Here we look for the strain along [001] under uniaxial stress at which the minimum optical phonon frequency of LuVO4 (I4_1/amd) equals 88 cm⁻¹, within 1 cm⁻¹, based on PBE calculations in the unnamed plane-wave code. Runs are available only at the following settings: 0, +1.5, +3 and +4.5 %.

The first calculation is done at +4.5 % and comes out at 78 cm⁻¹. The search started at one end of the range of settings. That first value was too low, so the search has to head the other way. Trying +1.5 % gives 95 cm⁻¹. A linear estimate based on the last two runs suggests +2.7 %. Since +3 % is the nearest setting available, that is where the next run goes. It gives 89 cm⁻¹. This result is close enough to the target of 88 cm⁻¹, and the search stops after three runs.